Here the share of Te replaced by S is varied until the lattice parameter a of Ge7SnTe3Se5 (Pm) lies within 0.01 Å of 8.81 Å. Every run uses rev-vdW-DF2 and the program VASP 6.6.1. It should be borne in mind that the computations are limited to 0, 33.3, 66.7 and 100 %.

At 0 % the calculation gives 8.84 Å.

The opening run, at an extreme setting, gave too high a value. That leaves settings on a single side. Next is 33.3 %, with a result of 8.81 Å. We are within the tolerance, so the search is complete.